Among 13 crystals that contain aluminium, one with an effective hole mass of 0.424 mₑ (tolerance 0.080 mₑ) is sought. Each candidate is calculated separately, PBEsol in CP2K. Structures were relaxed beforehand with r2SCAN.

Known band gaps of the candidates, from earlier calculations:

| candidate | structure | band gap (eV) |
|---|---|---|
| LuYAl2O6 | P-3m1 | 3.455 |
| YAlO3 | Imma | 4.321 |
| AlBAs2 | I2_12_12_1 | 0.820 |
| ZrAl2PbO6 | I-42m | 1.752 |
| ZrAl2PbO6 | R32 | 1.983 |
| Y3Ta2Al3O14 | C2 | 3.502 |
| LaYAl2O6 | P-3m1 | 3.415 |
| AlGa5N6 | R3 | 2.176 |
| NbAlO4 | I-4m2 | 1.668 |
| LaTiAlPbO6 | F-43m | 2.505 |
| BaZrAl2O6 | R32 | 3.066 |
| Al3AsP2 | P-4m2 | 1.280 |
| LuScAl2S6 | P2_1/c | 0.839 |

Among crystals that contain aluminium, a larger band gap has mostly gone with a larger effective hole mass in earlier results. The search uses this to pick candidates.

LuYAl2O6 is calculated first and gives 1.222 mₑ. To bring the value down, AlGa5N6 is chosen for its smaller band gap (2.176 eV). Result: 0.454 mₑ. That is within the tolerance around the target of 0.424 mₑ, so this crystal is the answer. The search took two runs.